## Selecting from crystals that contain lutetium by basal-plane Drude plasma energy

We look among 13 crystals that contain lutetium for one whose basal-plane Drude plasma energy equals 6.13 eV to within 0.20 eV. Each candidate in turn receives a PBEsol calculation in the unnamed plane-wave code.

Previous calculations provide the volume per atom of all candidates, and the following table summarizes them.

\begin{tabular}{lrr}
\hline
candidate & structure & volume per atom (Å³) \\
\hline
LuAu2 & I4/mmm & 19.278 \\
LuRu2Si2 & I4/mmm & 15.888 \\
LuC2 & I4/mmm & 12.308 \\
LuB2 & P6/mmm & 10.861 \\
LuCu2Si2 & I4/mmm & 14.769 \\
LuZrN2 & R-3m & 12.273 \\
Lu3Sb2S & P-3m1 & 24.058 \\
LuAuSn & P6\_3mc & 22.063 \\
Lu2Y2O & P4/mmm & 22.250 \\
LuAuGe & P6\_3mc & 19.456 \\
LuPdGe & P6\_3mc & 18.296 \\
LuCdGe & P6\_3mc & 20.420 \\
Lu3N2 & R-3m & 16.145 \\
\hline
\end{tabular}

The choice of the next candidate follows a trend seen in earlier results for crystals that contain lutetium: a larger volume per atom mostly comes with a lower basal-plane Drude plasma energy. We take LuCdGe first and obtain a basal-plane Drude plasma energy of 4.19 eV. Too low a value calls for a smaller volume per atom. With 14.769 Å³, LuCu2Si2 fits, and its calculation yields 4.98 eV. This result is too low, so we turn to a crystal with a smaller volume per atom: LuB2, whose volume per atom is 10.861 Å³. It gives 6.02 eV. This is the crystal the search looks for, and the search ends after three runs.